At which biaxial strain in the (0001) plane does the volume per atom of GaAl3N4 (P3m1) reach 10.48 Å³, within 0.03 Å³? Calculations with PBEsol in VASP 6.6.1 answer this. The available settings are limited to -1.5, 0, +1.5 and +3 %.

Starting at 0 % gives a value of 10.69 Å³. It is known that stretching a crystal usually gives it more volume. The value so far being too high, −1.5 % was chosen next and gave 10.46 Å³. This is within the tolerance. The search ends after two runs.